What strain along [010] under uniaxial stress gives PdPt3Ge4 (Pm) a density of 12.50 g/cm³, within 0.01 g/cm³? r2SCAN calculations in GPAW 26.7.0 provide the answer. The choice is limited to -2, -1, 0, +1 and +2 %, since runs are possible only there.

A first run at 0 % yields 12.46 g/cm³.

−2 % comes next and gives 12.54 g/cm³. It was chosen because the value so far is too low and stretching a crystal usually lowers its density.

A straight line through the last two runs reaches the target at about −1.0 %. The nearest available setting, −1 %, gives 12.50 g/cm³.

The result is within the tolerance, and no further run is needed.